Searching among crystals that contain germanium for a target minimum direct gap

To find the crystal among 10 crystals that contain germanium whose minimum direct gap is 2.667 eV, within 0.100 eV, the candidates were calculated one by one with SIESTA at the AM05 level. All calculations were done on structures that had previously been relaxed with PBEsol. The following table gives the mean atomic mass of each candidate, which was known before the search.

| candidate | mean atomic mass (u) |
|---|---|
| Si5GeN8 (Pm) | 23.2 |
| Si3Ge (Cm) | 39.2 |
| Si2GeN4 (P2_1/m) | 26.4 |
| Hf2GeN4 (P2_1/m) | 69.4 |
| HfSi2GeO8 (Imm2) | 36.3 |
| GeSn2N4 (P2_1/m) | 52.3 |
| ZrHf2GeO8 (Amm2) | 54.1 |
| SiGeO4 (P-42_1m) | 27.5 |
| SiGe (C2/c) | 50.4 |
| Ge3N4 (Fd-3m) | 39.1 |

For crystals that contain germanium, earlier results indicate that a higher mean atomic mass usually goes together with a smaller minimum direct gap. This helped in deciding which candidate to try.

The search begins with Ge3N4, for which the calculation gives 2.097 eV.

The result is too low, which points to a lower mean atomic mass. The next candidate is therefore HfSi2GeO8, with a mean atomic mass of 36.3 u, and it gives 2.512 eV.

The value is below the target, so the search moves to a candidate with a lower mean atomic mass. This is SiGeO4, whose mean atomic mass is 27.5 u, and it gives 2.626 eV.

Since this result lies within the tolerance, this crystal is the one being looked for, and the search was complete after three runs.